Question: at which pressure does the band gap of WGePbO6 (P2) reach 3.147 eV, within 0.010 eV? Calculations with PBEsol in GPAW 26.7.0 answer it. Only the settings 0, 0.5, 1 and 2 GPa are available for runs.

First run: 0 GPa, giving 3.387 eV. An extreme setting was tried first, and its value is too high. The search therefore moves to the remaining side, starting with 0.5 GPa, which yields 3.331 eV. The last two runs give a linear estimate of about 2.14 GPa. At 2 GPa, the nearest available setting, the result is 3.145 eV. The target 3.147 eV is met within the tolerance, and the search ends.